This search aims to find the strain along [1-100] under uniaxial stress at which La2O3 (P-3m1) attains a uniaxial stress of −0.944 GPa, to within 0.200 GPa, using LDA calculations in VASP 6.6.1. Runs were possible at -1.5, -0.75, +0.75 and +1.5 % and at no other settings, which limits the question to these points.

Starting at −1.5 %, the calculation returns −1.716 GPa. The value so far was too low. Because more stretching needs more tensile stress, the next run used −0.75 %, which gave −0.842 GPa. That is close enough to the target of −0.944 GPa, and the search is complete after two runs. Between the calculated points, a value of exactly −0.944 GPa would correspond to about −0.838 %.